We look for an electron affinity of 3.459 eV, within 0.070 eV, among 10 films that contain arsenic. Each candidate is calculated in turn with HSE06@PBE in GPAW. All structures used here come from an earlier relaxation with r2SCAN.

From previous calculations, the band gaps of the candidates are:

```
candidate        crystal structure    film  band gap (eV)
Tl3AsSe2S(010)                  Cm   4.8 Å            2.6
AlAs(10-10)               wurtzite   7.0 Å            2.4
PbSbAsO6(11-20)               P312   7.8 Å            4.2
CaBe2As2(11-20)              P-3m1   3.9 Å            2.8
AlGa2As2P(010)                  Cm   4.0 Å            2.5
Al6SbAs3P2(010)                 Cm  12.1 Å            2.1
MgSnAs2(110)                 I-42d  10.8 Å            1.4
BAs(110)               zinc blende  15.2 Å            1.1
AlGa2As3(11-20)               P3m1   8.0 Å            1.7
Al4SbAs3(010)                   Cm   8.2 Å            1.7
```

To choose among the candidates, we use what earlier results show for films that contain arsenic: a larger band gap mostly comes with a smaller electron affinity.

First calculated: MgSnAs2(110), giving 4.135 eV.

Above the target. Next is AlAs(10-10), with a band gap of 2.4 eV, which is larger. The calculation gives 3.457 eV.

So this crystal meets the target 3.459 eV, and no further candidates need to be checked.